This section determines the biaxial strain in the (111) plane at which TaMo (CsCl type) has a mean nearest-neighbour distance of 2.767 Å, to within 0.002 Å, using PBE calculations in VASP. Only a fixed set of settings could be run, namely 0, +0.5, +1 and +1.5 %.

The first run, at 0 %, gave 2.797 Å.

At the extreme setting used first, the result came out too high. This left settings on one side only, and the following run, at +1 %, gave 2.766 Å.

With this value inside the tolerance, I ended the search, having made two runs.